Finding a crystal with a given band gap among films that contain magnesium

The task: find one of 12 films that contain magnesium whose band gap is 3.4 eV, within 0.1 eV. We calculate candidates one by one with PBE in the unnamed code.

The table below shows the mean nearest-neighbour distance for each candidate, taken from earlier calculations.

| candidate | crystal structure | film | mean nearest-neighbour distance (Å) |
|---|---|---|---|
| Mg2PdPt(010) | C2/m | 9.0 Å | 2.670 |
| Mg2ZnCdO4(010) | Amm2 | 12.0 Å | 1.983 |
| MgGeN2(11-20) | P3m1 | 4.9 Å | 1.863 |
| Mg2ZnAg(110) | Heusler | 11.7 Å | 2.851 |
| ScAlMgO4(11-20) | R3m | 8.2 Å | 1.911 |
| MgZnCd2S2O2(110) | Amm2 | 5.2 Å | 2.088 |
| Mg2TeSe(10-10) | – | 7 Å, Se at the surface | 2.826 |
| Mg2Zn8S5O5(11-20) | – | 8 Å, O at the surface | 2.044 |
| MgAlInO4(11-20) | R3m | 6.6 Å | 1.920 |
| LaMg(110) | CsCl type | 16.8 Å | 3.392 |
| CaMgSb4(010) | – | 9 Å, Mg at the surface | 2.967 |
| MgZn3CdGeO6(10-10) | – | 10 Å, Ge at the surface | 1.977 |

We draw on earlier results for films that contain magnesium. In these, a larger mean nearest-neighbour distance mostly means a smaller band gap. That steers the choice.

Mg2PdPt(010) goes first. It gives 0.0 eV. We need a higher value, so we move to a smaller mean nearest-neighbour distance. ScAlMgO4(11-20) has 1.911 Å and gives 3.6 eV. Fit a straight line to the last two results. The target sits at a mean nearest-neighbour distance of about 1.953 Å. MgZn3CdGeO6(10-10), with 1.977 Å, is the best match left and yields 1.4 eV. The value falls short. We choose MgAlInO4(11-20), whose mean nearest-neighbour distance of 1.920 Å is smaller. The calculation yields 1.8 eV. We stop the search after four runs. The results and the rule behind the search say that the wanted crystal should have a mean nearest-neighbour distance between 1.911 Å and 1.920 Å. None of the untried candidates lies there. Among the crystals tried, ScAlMgO4(11-20) comes closest, at 3.6 eV.